Calculations with PBE in the unnamed code are used to find, among 10 crystals of space group Im-3m that contain oxygen, a crystal whose density equals 5.295 g/cm³ to within 0.200 g/cm³. Only one candidate is calculated at a time. The candidates are listed below together with their mean atomic masses, which are known in advance.

| candidate | mean atomic mass (u) |
|---|---|
| Ni3O | 48.0 |
| PdGe3O4 | 48.5 |
| Ir3O | 148.2 |
| TeO4 | 38.3 |
| Pb3O | 159.4 |
| Sn3O | 93.0 |
| SrIn4O3 | 74.4 |
| GaO3 | 29.4 |
| MgO3 | 18.1 |
| Ti16N15O | 31.0 |

Candidates were chosen with reference to earlier results for crystals of space group Im-3m that contain oxygen, which show that a higher mean atomic mass mostly goes with a higher density. For Sn3O, the first candidate, the density is calculated to be 6.642 g/cm³. With the result above the target, SrIn4O3 is selected next for its lower mean atomic mass of 74.4 u. This yields 6.069 g/cm³. Assuming a linear relation between the last two points, the target corresponds to a mean atomic mass of roughly 49.3 u. Among the candidates left, PdGe3O4 is closest at 48.5 u, and it yields 6.767 g/cm³. For PdGe3O4, the deviation from the target increased rather than decreased, indicating that the mean atomic mass does not fully account for the result. The search proceeds nonetheless. A crystal with a lower mean atomic mass is required because the result lies above the target. Ti16N15O, with a mean atomic mass of 31.0 u, is calculated next and gives 5.358 g/cm³. This crystal is thus the one sought, and no further candidates were calculated. In total, four runs were made.